## Finding the shear strain between [001] and [010] that gives SiGeO4 (Cmmm) a chosen mean nearest-neighbour distance

For SiGeO4 (Cmmm), we search for the shear strain between [001] and [010] that brings the mean nearest-neighbour distance to 1.8126 Å, accepting any result within 0.0008 Å. All runs use PBE in VASP. Runs are available at 0, +1.5, +3 and +4.5 % and at no other settings.

A first calculation at +4.5 % returns 1.8076 Å.

With the starting setting at the edge of what is available and its result below the target, the search can only proceed in one direction. It moves to +3 %, where the calculation returns 1.8128 Å. That is within the tolerance, and the search stops here, after two runs in total.